**Target band gap of Mg6Te5Se (Cmmm) reached through the biaxial strain in the (001) plane**

For Mg6Te5Se (Cmmm), the biaxial strain in the (001) plane giving a band gap of 1.138 eV (within 0.010 eV) is determined by a series of HSE06@PBE runs in GPAW 26.7.0. The geometries were taken from an earlier relaxation with r2SCAN. Calculations are available for 0, +0.8, +1.6 and +2.4 % only.

Starting at 0 %, a value of 1.180 eV is obtained.

The first run was made at the extreme setting and gave a value that is too high, so only settings on one side remain. The next run, at +0.8 %, gives 1.171 eV.

The direction was correct, though the target was not yet reached. At +1.6 %, further along, 1.117 eV is obtained.

The target of 1.138 eV falls between the results for +0.8 % and +1.6 %, which are adjacent settings, yet neither result is within the tolerance. +1.6 % comes closest, at 1.117 eV. A straight line between the two results gives about +1.29 %.

Each run described above is listed in the table, in order of execution.

| strain (%) | band gap (eV) |
|---|---|
| 0 | 1.180 |
| 0.8 | 1.171 |
| 1.6 | 1.117 |